To identify the pressure giving a band gap of 0.700 eV (tolerance 0.020 eV) for WMo3Se2S6 (Cm), we performed PBE+D3(BJ) calculations in VASP at several settings. Runs are available at 0, 1.5, 3 and 6 GPa and at no other settings.

At 1.5 GPa, the calculated value is 0.656 eV. The value is too low. A further run at 6 GPa was needed to determine the direction of the trend, and gives 0.452 eV. A straight line through the last two runs reaches the target at about 0.5 GPa. The nearest available setting is 0 GPa, which gives 0.755 eV. Settings 0 GPa and 1.5 GPa are adjacent among those available, and the target of 0.700 eV lies between their results, yet neither result falls within the tolerance. The closer of the two is 1.5 GPa, with 0.656 eV. A linear interpolation between the two results reaches the target at about 0.8 GPa.